This search concerns Ti (hcp) and its density. The target is 4.771 g/cm³, with a tolerance of 0.030 g/cm³. The setting to vary is the pressure, and the runs use PBE in Quantum ESPRESSO. The only settings that can be computed are 0, 5, 10 and 15 GPa.

A first calculation at 0 GPa yields 4.573 g/cm³.

At this point the value is too low. The relevant fact is that pressure raises the density. This points to 5 GPa as the next setting. The run gives 4.767 g/cm³. That meets the target of 4.771 g/cm³. No further runs are needed.